# Exercise: searching films that contain aluminium for a wanted electron affinity

Which crystal has an electron affinity of 3.360 eV, within 0.100 eV? There are 13 films that contain aluminium to choose from. We calculate the electron affinity for one at a time, with PBE in GPAW. From earlier calculations, each candidate has a known band gap. The table gives them.

```
candidate	crystal structure	film	band gap (eV)
Al3As2P(11-20)	P3m1	7.9 Å	1.23
AlBPN(11-20)	P3m1	6.3 Å	1.91
Al3Ga2As5(100)	Imm2	6.1 Å	0.35
AlGa2AsP2(11-20)	P3m1	3.9 Å	1.94
Al2InAs3(11-20)	P3m1	8.3 Å	1.21
Al2AsP(11-20)	P3m1	6.0 Å	1.10
BaAl2Si2(010)	Pnma	4.3 Å	0.44
CaLaAlO4(100)	I4mm	7.5 Å	3.19
Al4SbAsP2(010)	Cm	6.1 Å	0.21
ScAlO3(001)	C2/m	6.4 Å	3.92
InAlN2(110)	I-42d	8.4 Å	0.86
AlGaInP3(11-20)	P3m1	4.0 Å	2.09
AlIn2AsP2(010)	Imm2	12.4 Å	1.21
```

What do earlier results tell us? For films that contain aluminium, the electron affinity is mostly smaller when the band gap is larger. We pick candidates with this in mind.

The search begins with CaLaAlO4(100), which gives 1.658 eV. We are too low. A crystal with a smaller band gap should help. Al3As2P(11-20) has 1.23 eV and gives 4.250 eV. The last two results define a straight line. On it, the target falls at a band gap of about 1.90 eV. AlBPN(11-20) comes closest, with 1.91 eV, and gives 3.394 eV. This matches the target of 3.360 eV, so this crystal is the answer.